# Adjusting the biaxial strain in the (001) plane to bring Si3Ge3Sn2 (Pm) to a target mean nearest-neighbour distance

At what biaxial strain in the (001) plane does the mean nearest-neighbour distance of Si3Ge3Sn2 (Pm) reach 2.4730 Å, within 0.0020 Å? To be settled by r2SCAN calculations in VASP. Possible settings for the runs: -2.4, -1.2, 0, +1.2 and +2.4 % only.

First run at 0 %: 2.4491 Å. As the value is too low and stretching a crystal usually moves its atoms apart, the search moves to +2.4 %. This gives 2.4723 Å. That meets the target of 2.4730 Å within tolerance. No further runs needed.